Calculations with MACE-MPA-0 in MACE 0.3.16, made for one candidate at a time, are used to identify which of 11 crystals of space group Pm that contain silicon has a Debye temperature of 357.54 K, within 7.00 K. The mean atomic mass is already known for every candidate and is listed below.

\begin{tabular}{lr}
\hline
candidate & mean atomic mass (u) \\
\hline
Co2Ni2Si3Ge & 49 \\
Ni3PdSi4 & 49 \\
Co3Pd3Si2Ge & 69 \\
Co2Pt2Si3Ge & 83 \\
Zr2TiWSi4 & 66 \\
CdSiH2O4 & 26 \\
CoPt3Si3Ge & 100 \\
VNi3Si4 & 42 \\
PdPtIr2Si2Ge2 & 111 \\
Ta4CoNi3Si4 & 89 \\
Ti4Ni2PdPtSi4 & 60 \\
\hline
\end{tabular}

Previous results show a trend within crystals of space group Pm that contain silicon: a higher mean atomic mass mostly goes with a lower Debye temperature. The search uses this to choose.

Calculation begins with CdSiH2O4, which gives 581.93 K.

Because the last result is too high, CoPt3Si3Ge is chosen next for its higher mean atomic mass, 100 u. It yields 332.39 K.

Joining the last two results by a straight line gives a mean atomic mass of roughly 93 u for the target. With a mean atomic mass of 89 u, Ta4CoNi3Si4 is the closest of those left, and its result is 452.14 K.

The search ended without a match. Based on the results gathered and the rule that guided the search, the wanted crystal was expected to have a mean atomic mass between 89 u and 100 u, yet none of the untried candidates fell within that range. The closest result was that of CoPt3Si3Ge, at 332.39 K.